Target: a density of 3.74 g/cm³ for Al2InAsP2 (I-4m2), within 0.01 g/cm³. The setting varied is biaxial strain in the (001) plane, and each run uses PBEsol+D3 in SIESTA. Calculations are restricted to -3, -1.5, 0, +1.5 and +3 %, with no values in between.

First run: 3.71 g/cm³ at 0 %. With the result too low and given that stretching a crystal usually lowers its density, the search moves to -1.5 %: 3.76 g/cm³. No setting meets the target. -1.5 % and 0 % are neighbours, and 3.74 g/cm³ lies between their results, but neither is within the tolerance. The closest is -1.5 %, at 3.76 g/cm³. A straight line between the two reaches 3.74 g/cm³ at about -0.9 %.